For Si3N4 (P31c), the question is which biaxial strain in the (10-10) plane brings the density to 3.05 g/cm³, within 0.01 g/cm³. This is answered by calculations with PBE in VASP 6.6.1. Runs are limited to 0, +0.8, +1.6 and +2.4 %, and no intermediate settings are available.

We begin at 0 %, which gives 3.12 g/cm³. So far the value is too high. It is known that stretching a crystal usually lowers its density. The search therefore moves to +0.8 %, which gives 3.08 g/cm³. The last two results define a straight line that meets the target at about +1.40 %. At +1.6 %, the nearest setting available, the value is 3.05 g/cm³. With this, the target of 3.05 g/cm³ is met within the tolerance, and the search stops here.